The biaxial strain in the plane normal to [111] at which the shortest interatomic distance of GaSb (zinc blende) equals 2.684 Å within 0.002 Å is sought. Calculations are carried out with PBE in the unnamed code. Runs are possible at the following settings only: -2.5, -1.67, -1.25, -0.83, -0.42, 0, +0.83, +1.25, +1.67, +2.08 and +2.5 %.

Starting at -0.83 %, the first result is 2.676 Å.
So far the result is too low. It is known that stretching a crystal usually moves its atoms apart. The search is therefore moved to +1.25 %, and 2.693 Å is obtained.
A straight line through the last two runs reaches the target at about +0.15 %. The nearest available setting, 0 %, is used next and gives 2.690 Å.
The target is enclosed by the runs at -0.83 % and 0 %. A setting between them, -0.42 %, is therefore chosen, and 2.683 Å is obtained.
With this result inside the tolerance, the search is complete after four runs.